**Search among crystals of the CdI2 type that contain iodine for a target band gap**

Target: a band gap of 2.161 eV, within 0.090 eV. Candidates: 9 crystals of the CdI2 type that contain iodine. Method: rev-vdW-DF2 in VASP 6.6.1, one candidate per run.

Values of mean nearest-neighbour distance for each candidate, from earlier calculations, are listed below.

<table>
<tr><th>candidate</th><th>mean nearest-neighbour distance (Å)</th></tr>
<tr><td>GeI2</td><td>3.0181</td></tr>
<tr><td>NiI2</td><td>2.7213</td></tr>
<tr><td>ZnI2</td><td>2.8549</td></tr>
<tr><td>CdI2</td><td>3.0114</td></tr>
<tr><td>FeI2</td><td>2.8031</td></tr>
<tr><td>MnI2</td><td>2.8904</td></tr>
<tr><td>MgI2</td><td>2.9287</td></tr>
<tr><td>PbI2</td><td>3.2504</td></tr>
<tr><td>CoI2</td><td>2.6521</td></tr>
</table>

Among crystals of the CdI2 type that contain iodine, a larger mean nearest-neighbour distance has mostly been found together with a larger band gap in earlier results. This trend is used to select candidates.

Starting with CoI2, the result is 0.000 eV. Too low. Moving to a larger mean nearest-neighbour distance, the next run is CdI2 (mean nearest-neighbour distance 3.0114 Å), with a result of 2.176 eV. This is the required crystal. The search is complete after two runs.